We seek the biaxial strain in the (001) plane for which the calculated volume per atom of Be2SiSnP4 (I-4) equals 18.29 Å³ within 0.03 Å³. All runs use optB86b-vdW in VASP 6.6.1. Only the settings 0, +1, +2 and +3 % can be computed.

The search starts at +2 %. The result there is 18.71 Å³. Result so far: too high. Physical basis for the next step: stretching a crystal usually gives it more volume. Next setting: +1 %, giving 18.50 Å³.

A straight line through the last two runs reaches the target at about 0.0 %. The nearest available setting is 0 %, which gives 18.28 Å³. This agrees with the target of 18.29 Å³ to within the tolerance, which ends the search after three runs.